Which of 9 crystals of space group R3m that contain sulfur has a volume per atom of 25.5 Å³, within 0.6 Å³? The volume per atom is calculated with CHGNet 0.3.0 in the chgnet package, one candidate at a time. The mean atomic mass of each candidate is already known:

| candidate | mean atomic mass (u) |
|---|---|
| MgZn4S5 | 44.61 |
| ZnS | 48.72 |
| MgSO | 24.12 |
| Cs2CdSeSO6 | 53.20 |
| Zn2Cd2HgS5 | 71.65 |
| NiS | 45.38 |
| MgCdTeS | 74.09 |
| Hg5TeSeS3 | 130.57 |
| ZnHgSeS | 94.25 |

In earlier results for crystals of space group R3m that contain sulfur, a larger volume per atom was mostly found together with a higher mean atomic mass. This steers the choice. First candidate: Hg5TeSeS3, volume per atom 29.3 Å³. The value is too high, so the next pick has a lower mean atomic mass. ZnHgSeS, with 94.25 u, gives 25.3 Å³. Search finished with ZnHgSeS, at 25.3 Å³, after two runs.